### Finding the share of Li replaced by Mn that gives LiH2N (P4_2/ncm) the wanted lattice parameter a

We want to find the share of Li replaced by Mn at which LiH2N (P4_2/ncm) has a lattice parameter a of 3.534 Å, within 0.002 Å. The runs are done with PET-OMat-S+D3(BJ) in UPET 0.3.1. Keep in mind that calculations are available only at 0, 6.25, 12.5 and 25 %, so the answer has to be one of these settings.

We start at 25 % and obtain 3.583 Å. Result of the first run, at an extreme setting: too high. Settings on one side are therefore excluded, and 6.25 % is run next. It gives 3.552 Å. We moved in the right direction but fell short, so the next run is at 0 %, further on. It gives 3.535 Å. The result lies within the tolerance, and we are done.